Finding the strain along [11-20] under uniaxial stress at which SiGe2 (P3m1) reaches a chosen density

Calculations with PBEsol in GPAW are used to find out which strain along [11-20] under uniaxial stress brings the density of SiGe2 (P3m1) to 4.328 g/cm³, to within 0.005 g/cm³. Only a fixed set of settings is available for the runs, namely -2, -1, 0, +1 and +2 %.

The search starts at 0 %, where the result is 4.380 g/cm³. The current result is too high. From physics it is known that stretching a crystal usually lowers its density. Following this, the next run used +1 % and gave 4.354 g/cm³. From the last two runs, a straight line would reach the target near +2.0 %. Since the nearest available setting is +2 %, the next run uses it and gives 4.328 g/cm³. The result is within the tolerance, so the search is complete after three runs.

Below, the runs are shown together in one table, in the same order as they were carried out.

```
strain (%),density (g/cm³)
0,4.380
1,4.354
2,4.328
```